Setting biaxial strain in the (11-20) plane to reach a chosen strain normal to the plane in ZnSiN2 (R-3m)

For ZnSiN2 (R-3m), the question is which biaxial strain in the (11-20) plane yields a strain normal to the plane of 1.01 %, within 0.09 %. The answer is sought through PBEsol calculations performed with Quantum ESPRESSO 7.5. Results can be obtained at -2, -1, +1 and +2 %. Intermediate or additional settings are not available.

At +1 %, the initial calculation yields -0.42 %. At this stage the result is too low. It is known that a crystal that is stretched in a plane usually gets thinner across it. The search therefore moves to -2 %, where the value is 0.98 %. This lies within the tolerance, and the search ends here.